In this example we want to find the biaxial strain in the (0001) plane at which the mean nearest-neighbour distance of FeIr (R-3m) comes to 2.6032 Å, within 0.0004 Å. We answer this with calculations using PBEsol in VASP. Only -3, -1.5, 0, +1.5 and +3 % are available as settings for the runs, and any answer must be chosen from among them.

At 0 %, the starting point of the search, the result is 2.6005 Å.
Because the current value is too low, we need to push it the other way. Here a basic physical fact helps: stretching a crystal usually moves its atoms apart. Following it, we choose +1.5 % and obtain 2.6023 Å.
The last step went in the right direction but not far enough, so we continue further to +3 %. This gives 2.6032 Å.
The run at +3 % gives 2.6032 Å, which meets the target, and the search ends here after three runs.